We next determine the pressure that gives Y2O3 (P-3m1) a band gap of 4.164 eV, within 0.006 eV, through a series of PBE calculations in CP2K 2026.2. Runs are available at 0, 2.5, 5 and 10 GPa and at no other settings.

The first run, at 0 GPa, gives 4.126 eV. Because the first run was already at a limit of the range and came out too low, the remaining choices all fall on one side. 2.5 GPa was next in line and produced 4.163 eV. The result falls within the tolerance, so this setting is the one we keep.